**Screening of crystals that contain tungsten by minimum direct gap**

Among 15 crystals that contain tungsten, the aim is to find one whose minimum direct gap equals 1.204 eV to within 0.070 eV. Candidates are calculated one after another with LDA in GPAW. The following table reports the volume per atom of each candidate from earlier calculations.

| candidate | volume per atom (Å³) |
|---|---|
| WSeS (P-6m2) | 18.233 |
| WMoTeS3 (P3m1) | 18.498 |
| W2Se3S (Cm) | 18.937 |
| CaWO4 (I4_1/a) | 12.183 |
| WS2 (R3m) | 17.073 |
| WMoO4 (P-6m2) | 10.997 |
| Zn4WO7 (F-43m) | 12.355 |
| K2HfWF12 (Cmmm) | 15.692 |
| K2WSnF12 (Cmmm) | 15.503 |
| K2WGeF12 (Cmmm) | 14.744 |
| ZrWO5 (I4mm) | 18.777 |
| WMoTeSe3 (P3m1) | 20.398 |
| W2MoS6 (P3m1) | 16.983 |
| WMoTe4 (P-6m2) | 23.814 |
| WTeS (P6_3mc) | 20.024 |

Within crystals that contain tungsten, earlier results link a larger volume per atom to a smaller value of minimum direct gap in most cases. The candidates are chosen accordingly. The first candidate is CaWO4, with a minimum direct gap of 4.176 eV. This result is too high, so the next candidate has a larger volume per atom: WMoTe4, with 23.814 Å³. It gives 1.016 eV. Too low a value calls for a smaller volume per atom, so WMoTeSe3 (20.398 Å³) follows. It gives 1.039 eV. This result is too low, so the next candidate has a smaller volume per atom: WTeS, with 20.024 Å³. It gives 1.498 eV. Taken together with the rule that guided the search, the results so far place the volume per atom of the wanted crystal between 20.024 Å³ and 20.398 Å³. None of the untried candidates has a volume per atom in that interval, so the search ends here after four runs. The closest result was that of WMoTeSe3, at 1.039 eV.